This study identifies, by calculation, the share of Ti replaced by Zr required for the longitudinal speed of sound of MgTi2O5 (Cmcm) to equal 7.70 km/s within 0.04 km/s. All runs use PBEsol as implemented in the unnamed code. The search is restricted to the discrete settings 25, 50, 75 and 100 %.

The search begins at 25 %, where the value is 8.10 km/s. With the extreme setting yielding an excessive value in the first run, the remaining candidates all lie on a single side. The subsequent calculation at 50 % returns 7.71 km/s. As this matches 7.70 km/s within the tolerance, the procedure is complete after two runs.